For Al5As2P3 (I-4m2), the biaxial strain in the (110) plane is sought at which the minimum direct gap equals 1.908 eV to within 0.009 eV. The minimum direct gap is calculated with r2SCAN using the unnamed plane-wave code. The accessible settings are limited to -2.25, -1.5, -0.75 and 0 %, and the answer is therefore confined to these values.

The first run, at −1.5 %, gave 1.795 eV. The value falls short of the target, and one run alone does not indicate the direction. A second run at −2.25 % gave 1.736 eV.

A linear estimate from the last two results places the target near −0.06 %. The run at 0 %, the closest setting available, gave 1.907 eV. This result falls within the accepted tolerance around the target of 1.908 eV. No further setting was tested.